Our target is a mean nearest-neighbour distance of 2.0539 Å for ZrO2 (I4_1/amd), within 0.0020 Å. We vary the biaxial strain in the (001) plane and calculate each setting with PBEsol in VASP 6.6.1. The answer has to come from a fixed set of settings, because runs are possible only at -1, 0, +1 and +2 %.

Our first setting is 0 %. It gives 2.0667 Å. So far the result is too high. We know that stretching a crystal usually moves its atoms apart. This points us to -1 %, and the run there gives 2.0540 Å. This result meets the target within the tolerance, and the search ends.